## Screening crystals of space group I-42d for a chosen effective electron mass

Target: an effective electron mass of 0.170 mₑ (tolerance 0.010 mₑ) among 9 crystals of space group I-42d. I run LDA in GPAW on one candidate after another.

The minimum direct gap of every candidate is known from earlier calculations. I list them here.

| candidate | minimum direct gap (eV) |
|---|---|
| GaCuTe2 | 0.43 |
| GaCuS2 | 0.82 |
| NaGaS2 | 2.54 |
| LiAlTe2 | 2.18 |
| AgGaS2 | 0.83 |
| LiInTe2 | 1.50 |
| LiGaTe2 | 1.81 |
| NaGaTe2 | 1.47 |
| SnS2 | 1.42 |

Among crystals of space group I-42d, a larger minimum direct gap has mostly gone with a larger effective electron mass in earlier results, so I let the minimum direct gap guide my choice.

I begin with GaCuTe2 and get 0.043 mₑ. The result is too low. Next is AgGaS2, with a minimum direct gap of 0.83 eV, which is larger. It gives 0.121 mₑ. Below target, so I go to NaGaTe2, with a larger minimum direct gap of 1.47 eV, and get 0.176 mₑ. That is within tolerance: NaGaTe2 gives 0.176 mₑ. Total: three runs.